For CoNi6Pd (R-3m), runs with PBEsol in VASP 6.6.1 search for the pressure that brings the lattice parameter c to 19.22 Å, within 0.03 Å. At settings other than 0, 5, 10 and 20 GPa, no runs can be done.

A first calculation at 0 GPa returns 19.51 Å. The value so far is too high. Since pressure usually shortens the lattice parameters, the next run moves to 5 GPa, which gives 19.36 Å.

Drawing a straight line through the last two points puts the target near 9.7 GPa, so 10 GPa comes next and gives 19.23 Å. This falls within the tolerance, so the search for 19.22 Å ends with three runs.